**Searching crystals that contain sodium for a target formation energy**

The aim is to find, among 12 crystals that contain sodium, one with a formation energy of −0.84 eV/atom, to within 0.10 eV/atom. Candidates are calculated one after another with PBEsol, using ABINIT. The table below collects the volume per atom for every candidate, as found in earlier calculations.

| candidate | volume per atom (Å³) |
|---|---|
| NaSi2N3 (Cmc2_1) | 10.6 |
| NaMg2 (Cmcm) | 25.6 |
| K3NaTe2O6 (P-3) | 18.1 |
| NaMg5 (P-62m) | 23.9 |
| NaLiTa2O6 (R3) | 11.2 |
| NaH (rock salt) | 13.8 |
| BaNaZrNbO6 (F-43m) | 13.5 |
| CsNaTa2O6 (Amm2) | 13.0 |
| Na2HgI4 (I-4) | 41.8 |
| Na3LiO2 (Pn-3m) | 12.8 |
| Na2NbBiO6 (R3) | 12.5 |
| Na2VO3 (Cmc2_1) | 13.9 |

Earlier results for crystals that contain sodium show that those with a larger volume per atom mostly have a higher formation energy. This guides the choice of the next candidate. For NaMg2, the first candidate, the result is 0.09 eV/atom. Too high, so a smaller volume per atom is wanted next. K3NaTe2O6, with 18.1 Å³, gives −1.47 eV/atom. The linear estimate from the last two results is a volume per atom of about 21.1 Å³. The closest remaining candidate is NaMg5 (23.9 Å³). It gives 0.06 eV/atom. No crystal was found. Over three runs, the results narrowed the expected volume per atom to the range from 18.1 Å³ to 23.9 Å³, and the rule used for the search points to the same range. None of the remaining candidates has a volume per atom there. K3NaTe2O6 came closest, with −1.47 eV/atom.